# Which of the crystals of space group I-42m that contain tellurium has the wanted minimum direct gap?

The search covers 14 crystals of space group I-42m that contain tellurium, looking for a minimum direct gap of 0.70 eV within 0.08 eV. I calculated the minimum direct gap for one candidate at a time, with r2SCAN in the unnamed plane-wave code. The mean atomic mass of every candidate was known beforehand. Here it is:

| candidate | mean atomic mass (u) |
|---|---|
| Ca2GaAgTe4 | 96.02 |
| LiGa2CuTe4 | 90.04 |
| Mg2AlAgTe4 | 86.73 |
| Ca2AlAgTe4 | 90.68 |
| TiCu2HgTe4 | 110.74 |
| Zn2AlAgTe4 | 97.00 |
| MgCu2GeTe4 | 91.80 |
| Zn2GaAgTe4 | 102.34 |
| CdCu2SiTe4 | 97.25 |
| Zn4TeSe2S | 72.39 |
| CdCu2GeTe4 | 102.82 |
| CdAg2SiTe4 | 108.33 |
| BaNa2SiTe4 | 90.22 |
| MgAg2GeTe4 | 102.88 |

For crystals of space group I-42m that contain tellurium, earlier results suggest a trend: the mean atomic mass and the minimum direct gap tend to move in opposite directions, so those with a higher mean atomic mass mostly have a smaller minimum direct gap. This guides which one to pick.

The search begins with Ca2GaAgTe4. Its minimum direct gap is 1.74 eV. Too high, so the next choice is a crystal whose mean atomic mass is higher. That is CdAg2SiTe4, at 108.33 u, and it comes out at 0.64 eV. This crystal is the answer, since its result is within the tolerance of the target.